Search among crystals of space group P-3m1 that contain tin for a target shear modulus

A shear modulus of 17.9 GPa, to within 1.0 GPa, is the aim of a search among 10 crystals of space group P-3m1 that contain tin. Candidates are calculated one at a time with SevenNet-l3i5 in SevenNet 0.13.0.

The candidates are listed below together with their mean nearest-neighbour distance, taken from earlier calculations.

| candidate | mean nearest-neighbour distance (Å) |
|---|---|
| CoCu3Sn4 | 2.585 |
| Cu3AuSn4 | 2.650 |
| Ca9Ge2SnO3 | 2.581 |
| Al2SnPbO6 | 1.958 |
| NiCu2PdSn4 | 2.607 |
| In2NiPdSn4 | 2.716 |
| CdSn2S3 | 2.848 |
| Al2SnC2 | 2.177 |
| Co2NiPdSn4 | 2.585 |
| Ba2SrSn3O9 | 2.248 |

The choice is guided by earlier results for crystals of space group P-3m1 that contain tin, in which those with a larger mean nearest-neighbour distance mostly have a lower shear modulus.

Co2NiPdSn4 is calculated first and yields 22.7 GPa. The result exceeds the target, and a candidate with a larger mean nearest-neighbour distance is therefore chosen, namely Cu3AuSn4 (2.650 Å). It yields 18.3 GPa. For Cu3AuSn4, the result of 18.3 GPa meets the target of 17.9 GPa. The search required two runs.